# Setting the lattice parameter a of PbBi2Te4 (single layer) by variation of share of Bi replaced by Sb

Target: lattice parameter a of PbBi2Te4 (single layer) equal to 4.403 Å, within 0.004 Å. The share of Bi replaced by Sb needed is found from MACE-MPA-0 calculations in MACE 0.3.16. The available settings are limited to 0, 16.7, 66.7, 83.3 and 100 %.

At 66.7 %, 4.437 Å is obtained. The value is above the target. A second run at 83.3 % is made to find the direction and gives 4.421 Å. Further in the same direction, at 100 %, a value of 4.405 Å is found. The value is within the tolerance, and the search was stopped here, after three runs.